Searching lead-doped crystals for a target substitution energy

Which of 12 lead-doped crystals has a substitution energy of 0.89 eV, within 0.08 eV? We calculated the substitution energy with PBE in VASP, one candidate at a time. For each candidate, the change in volume per atom is known from earlier calculations, as shown in the following table.

| candidate | crystal structure | defect | change in volume (%) |
|---|---|---|---|
| GaNi | CsCl type | Pb-doped, cell of 32 atoms | 3.3 |
| Fe6PdPt | P4/mmm | Pb-doped, cell of 32 atoms | 1.2 |
| YSc2In2N5 | R-3m | Pb-doped, cell of 30 atoms | 1.9 |
| TaAlB4 | Pmmm | Pb-doped, cell of 24 atoms | 7.3 |
| AlIn2Sb3 | P3m1 | Pb-doped, cell of 24 atoms | 3.0 |
| YAl2 | cubic Laves | Pb-doped, cell of 24 atoms | 2.3 |
| ZrAs | P6_3/mmc | Pb-doped, cell of 32 atoms | 1.5 |
| In6SbP5 | Pm | Pb-doped, cell of 24 atoms | 1.9 |
| CuSbS2 | Pnma | Pb-doped, cell of 32 atoms | 1.3 |
| CrNiAs | P-62m | Pb-doped, cell of 27 atoms | 3.5 |
| InCuO2 | R-3m | Pb-doped, cell of 28 atoms | 3.4 |
| Li3PSe4 | I-42m | Pb-doped, cell of 32 atoms | 5.2 |

The choice of candidates followed a trend from earlier results for lead-doped crystals. In these, the change in volume per atom and the substitution energy mostly rise together.

The first calculation, for Pb-doped CuSbS2, gives -0.23 eV. The result falls short of the target. Pb-doped YAl2, with its larger change in volume per atom of 2.3 %, gives 0.85 eV. It is therefore the crystal we were looking for. The search took two runs.